Biaxial strain in the (001) plane as a control parameter for the strain normal to the plane of AlGa4InSb6 (Cm)

This section determines which biaxial strain in the (001) plane brings the strain normal to the plane of AlGa4InSb6 (Cm) to 1.025 % within 0.200 %, using PET-OMat-S in UPET 0.3.1. Calculations are available only at -3, -1.5, +1.5 and +3 %.

Beginning at −3 %, the calculation returns 2.401 %. It is known that a crystal that is stretched in a plane usually gets thinner across it. Given a result that is too high, the search continued with +1.5 %, which gave −1.138 %. From a linear estimate through the last two points, the target lies at about −1.3 %. The next run therefore uses −1.5 % and gives 1.148 %. This lies within the tolerance, and the search ends after three runs.